## Which of the sheets that contain hafnium has the wanted ionisation energy

Search over 8 sheets that contain hafnium for an ionisation energy of 6.43 eV, within 0.03 eV. Method: LAK. Program: VASP. One candidate per run. Before these calculations, all structures had been relaxed with PBE+D3(BJ). Earlier calculations give the band gap of each candidate:

| candidate | form | band gap (eV) |
|---|---|---|
| HfS2 | single layer | 1.8 |
| HfS3 | 2 layers | 1.7 |
| Hf2SnSe3S3 | 2 layers | 0.9 |
| HfSe2 | 4 layers | 0.9 |
| ZrHfSeS3 | 2 layers | 1.3 |
| ZrHfSe2S2 | single layer | 1.1 |
| HfSeS | 2 layers | 1.2 |
| ZrHf2S6 | single layer | 1.7 |

For sheets that contain hafnium, band gap and ionisation energy mostly rise together: a larger band gap, a higher ionisation energy. This guides which candidate comes next.

The search starts with HfS2. The result is 6.82 eV. Above the target. A smaller band gap is needed, so ZrHfSeS3 comes next, with 1.3 eV. Its result is 6.42 eV. This is the crystal searched for. The search ends.